This search looks for the biaxial strain in the (010) plane that gives Zr2HfCr (Pmmm) a Fermi velocity of 3.326 ×10⁵ m/s, within 0.002 ×10⁵ m/s. All runs use PBEsol in VASP. Only a fixed set of settings is available for runs, namely -3, -2, -1 and 0 %.

The first result, at −3 %, is 3.333 ×10⁵ m/s. With the first run at one end of the range and its value too high, the remaining choices all lie on one side. Running −2 % gives 3.321 ×10⁵ m/s. So the target of 3.326 ×10⁵ m/s is bracketed by two neighbouring settings, −3 % and −2 %, without either being close enough. The closest result is 3.321 ×10⁵ m/s, for −2 %. A linear estimate between the two puts the crossing at about −2.4 %.